The pressure is sought at which the mean nearest-neighbour distance of Ba2FeMoO6 (Fm-3m) comes to 2.1900 Å (tolerance 0.0010 Å). Method: MACE-MPA-0 in MACE. The search is restricted to the settings 0, 1.5, 3, 4.5 and 6 GPa.

First, at 6 GPa, the result is 2.1752 Å.

The value is too low. Since pressure usually brings the atoms closer together, the next setting is 4.5 GPa, which gives 2.1811 Å.

Going on in the same direction, the run at 1.5 GPa gives 2.1935 Å.

Drawing a straight line through the last two results gives roughly 2.3 GPa. The closest setting, 3 GPa, yields 2.1872 Å.

The search ends without a match. The results for 1.5 GPa and 3 GPa enclose 2.1900 Å, yet both miss the tolerance, 3 GPa being closer with 2.1872 Å. A straight line gives about 2.3 GPa.